For GaHgSeS (single layer), I searched for the biaxial strain in its plane that gives a film height of 5.556 Å within 0.005 Å, using PBE in VASP. Only -1, 0, +1 and +2 % can be run, and nothing in between.

First run, at 0 %: 5.628 Å. The value is above target. To find the direction, a second run at -1 % gives 5.664 Å.

A straight line through the last two runs hits the target at about +2.0 %. The nearest available setting is +2 %, which gives 5.558 Å. That is within the tolerance of the target, so the search stops here after three runs.